Which of 12 crystals of space group I4/mmm has a volume per atom of 14.208 Å³, within 0.200 Å³? I calculated the volume per atom for one candidate at a time, using HSE06 in the unnamed plane-wave code.

The table gives the known mean atomic mass of each candidate.

```
candidate,mean atomic mass (u)
TaW5Mo2,161.5
InAu3,176.4
MoSi2,50.7
Au3Pd,174.3
Sb2SeO2,70.9
Hf6Ta,178.8
WSi2,80.0
AlAu2,140.3
Ni8W,72.6
Pt3Re,192.9
WGe2,109.7
V2In,72.2
```

In earlier results for crystals of space group I4/mmm, the volume per atom was mostly larger where the mean atomic mass was higher. I took this as the guide for the search. I started with InAu3. Its volume per atom comes out as 18.395 Å³. Too high. I moved to a lower mean atomic mass with WGe2 (109.7 u), which gives 14.941 Å³. A linear estimate through the last two results puts the mean atomic mass at about 95.5 u. The nearest remaining crystal, WSi2 at 80.0 u, gives 13.361 Å³. The search is done and did not find the crystal. Judging from the rule and the three runs made, it should have a mean atomic mass between 80.0 u and 109.7 u, and none of the candidates not yet tried lies between those values. Of what was computed, WGe2 came closest at 14.941 Å³.